The aim is to find the biaxial strain in the (0001) plane at which the density of LiTi2BiO6 (R3) equals 5.958 g/cm³ to within 0.020 g/cm³. I use r2SCAN calculations carried out with VASP. Calculations were feasible at -2, -1, 0, +1 and +2 % and at no other setting.

The initial run at −1 % gives a value of 6.006 g/cm³.

At this point my result was too high. It is known that stretching a crystal usually lowers its density, so the next setting I chose was +1 %, and it yielded 5.828 g/cm³.

Drawing a straight line through the two most recent results, I place the target at about −0.5 %. The calculation at 0 %, the closest setting available, yields 5.918 g/cm³.

The search ended without a match. Between the adjacent settings −1 % and 0 %, the result passes through 5.958 g/cm³, but neither run falls within the tolerance. Of the two, 0 % comes closest with 5.918 g/cm³. Interpolating linearly, I estimate that the target corresponds to about −0.5 %.